Calculations with GFN1-xTB in tblite 0.8.0 are used to find the biaxial strain in the (0001) plane at which WMoSe3S (P3m1) has an in-plane stress of −3.258 GPa, to within 0.600 GPa. Calculations are available for -3, -1.5, +1.5 and +3 % only.

The first calculation, at −3 %, results in −6.166 GPa. So far the value is too low. +1.5 % is tried next, since more stretching needs more tensile stress. It gives 2.636 GPa. A linear estimate from the last two runs places the target at about −1.5 %, so the nearest available setting, −1.5 %, is used. It gives −2.914 GPa. This result lies within the tolerance, so no further runs are made.

The runs are summarised in the following table, in the order in which they were carried out.

\begin{tabular}{lr}
\hline
strain (\%) & in-plane stress (GPa) \\
\hline
-3 & -6.166 \\
1.5 & 2.636 \\
-1.5 & -2.914 \\
\hline
\end{tabular}